A minimum direct gap to order: picking from crystals that contain oxygen

One by one, 10 crystals that contain oxygen can be calculated with r2SCAN+rVV10 in the unnamed plane-wave code. The question is which of them has a minimum direct gap of 0.71 eV, within 0.10 eV.

Each candidate's formation energy has been calculated before. The values are as follows.

| candidate | structure | formation energy (eV/atom) |
|---|---|---|
| SrNiO3 | P6_3mc | -2.0001 |
| Sr2ZrGeO6 | Amm2 | -3.0593 |
| Y2SiGeO7 | Cm | -3.2143 |
| Ge3Sn5O8 | Imm2 | -1.3098 |
| YTaO4 | P2/c | -3.6272 |
| CaSnO2 | P4mm | -2.1865 |
| Na2GaCoO4 | C2/m | -1.8602 |
| InBO3 | R-3c | -2.3393 |
| NaBiO3 | R-3 | -1.3235 |
| Ba2TiPbO6 | Amm2 | -2.7241 |

Within crystals that contain oxygen, earlier results link a higher formation energy to a smaller minimum direct gap in most cases. That link steers the choice.

1. We begin with Y2SiGeO7. Its minimum direct gap comes out as 5.08 eV.
2. The value is above the target, so the next choice is Ge3Sn5O8, with a higher formation energy of -1.3098 eV/atom, and it gives 0.67 eV.

This crystal meets the target, and the search stops here.